Calculations with RPBE+D3 in GPAW search 9 crystals with the wurtzite structure for a lattice parameter c of 6.537 Å, within 0.060 Å. One candidate is calculated at a time. The table below gives the known mean atomic mass of every candidate.

```
candidate  mean atomic mass (u)
InP                          73
ZnSe                         72
HgTe                        164
GaAs                         72
InSb                        118
AlSb                         74
ZnO                          41
ZnTe                         96
ZnS                          49
```

Among crystals with the wurtzite structure, a higher mean atomic mass mostly goes with a larger lattice parameter c, according to earlier results. The search made use of this.

The search begins with InP, which gives 6.872 Å. This exceeds the target. ZnS is chosen next, since its mean atomic mass of 49 u is lower. The result is 6.240 Å. This is too low. A crystal with a higher mean atomic mass is next. This is ZnSe, with a mean atomic mass of 72 u. It gives 6.570 Å. This crystal is therefore the one sought.